**A chosen mean nearest-neighbour distance for Zn5SeS4 (R3m), reached by varying the pressure**

The aim is to find the pressure at which Zn5SeS4 (R3m) has a mean nearest-neighbour distance of 2.3096 Å, to within 0.0050 Å. The runs use PET-OMat-S in UPET. Keep in mind that runs are restricted to 0, 3, 6 and 12 GPa.

The search begins at 0 GPa, with a result of 2.3689 Å. We are too high at the moment. Since pressure usually brings the atoms closer together, 6 GPa is the sensible next step. It comes out at 2.3105 Å. So the setting is 6 GPa, giving 2.3105 Å against a target of 2.3096 Å. In total the search took two runs.